A search was made for the biaxial strain in the (0001) plane that brought the volume per atom of Ti3SiB2 (P6_3/mmc) to 13.285 Å³, within 0.020 Å³, using calculations with PBE in VASP. Only the settings -1.6, -0.8, 0, +0.8 and +1.6 % were accessible to the calculations.

At 0 %, the initial calculation yielded 13.160 Å³. The current value was too low, and because stretching a crystal usually gives it more volume, the search turned to the side this implied. At +1.6 % the result was 13.385 Å³. A linear estimate from the last two runs placed the target near +0.89 %. The run was made at the closest available setting, +0.8 %, and gave 13.278 Å³. As this was within the tolerance, the search stopped at that point.